# Matching a target transverse speed of sound within a set of crystals that contain zinc

Among 12 crystals that contain zinc, one with a transverse speed of sound of 1.95 km/s ± 0.10 km/s is sought. Each candidate is calculated in turn, using PET-OMat-S in UPET.

The table below lists the mean nearest-neighbour distance of every candidate, taken from earlier calculations.

```
candidate    structure  mean nearest-neighbour distance (Å)
HgZnTe2            R3m                                2.733
ZnSiSb2            R3m                                2.618
Zn2Hg2TeS3        P3m1                                2.494
Zn2HgPbTe4          Cm                                2.752
Ac2ZnGe        Heusler                                3.373
Mg5Zn3SeS7        P3m1                                2.425
ZnAl3Pt12       P4/mmm                                2.751
Zn2SiGeP4          I-4                                2.309
Mg3Zn3N4          P2/m                                1.981
Mg3ZnTe2SeS         Pm                                2.560
Cs6ZnSe4        P6_3mc                                3.149
ZnGeN2            P3m1                                1.893
```

Earlier results for crystals that contain zinc show that those with a larger mean nearest-neighbour distance mostly have a lower transverse speed of sound. This guides the choice of candidates.

1. The first candidate is Zn2HgPbTe4, with a transverse speed of sound of 1.17 km/s.
2. Below target. Mg5Zn3SeS7, whose mean nearest-neighbour distance is smaller at 2.425 Å, gives 2.75 km/s.
3. By a linear estimate from the last two results, the target lies at about 2.591 Å in mean nearest-neighbour distance. Next is ZnSiSb2 (2.618 Å): 1.89 km/s.

This crystal matches the target of 1.95 km/s. The search ends after three runs.